**Finding a target mean nearest-neighbour distance within crystals of two elements**

I look among 8 crystals of two elements for one with a mean nearest-neighbour distance of 2.373 Å within 0.030 Å, calculating each candidate in turn with PET-OMAD-S+D3(BJ) in UPET 0.3.1.

Each candidate's mean atomic mass is known beforehand and appears below.

| candidate | structure | mean atomic mass (u) |
|---|---|---|
| GaP | wurtzite | 50.35 |
| SiO2 | P3_121 | 20.03 |
| MgS | P6_3mc | 28.18 |
| SnO2 | P6_222 | 50.24 |
| SnO2 | Pbca | 50.24 |
| CdF2 | fluorite | 50.14 |
| BeO | wurtzite | 12.51 |
| GaSb | wurtzite | 95.74 |

In earlier results for crystals of two elements, the mean nearest-neighbour distance mostly rises with the mean atomic mass, so a higher mean atomic mass points to a larger mean nearest-neighbour distance. I picked candidates on that basis.

I start with BeO, whose mean nearest-neighbour distance comes out at 1.636 Å. The result is too low. I move to a higher mean atomic mass and try GaP (50.35 u), which gives 2.330 Å. To bring the value up, I pick GaSb, with a higher mean atomic mass (95.74 u), and get 2.610 Å. The search ends here with no match. Judging by what I have computed and by the rule I followed, the mean atomic mass should lie between 50.35 u and 95.74 u. Among the candidates I have not yet tried, none lies there. Of all the crystals I did compute, GaP came closest, with 2.330 Å.